Finding the biaxial strain in the (001) plane that gives GaCuSe2 (I-42d) the wanted mean nearest-neighbour distance

Here we search for the biaxial strain in the (001) plane at which the mean nearest-neighbour distance of GaCuSe2 (I-42d) equals 2.386 Å to within 0.001 Å, using LDA in CP2K. The settings we can compute are limited to -1.6, -0.8, 0, +0.8 and +1.6 %.

Our first run is at 0 % and gives 2.381 Å. With the value too low at this point, the physics helps: stretching a crystal usually moves its atoms apart. Following that, the next setting is +0.8 %, which gave 2.386 Å. That falls within the tolerance, which finishes the search after two runs.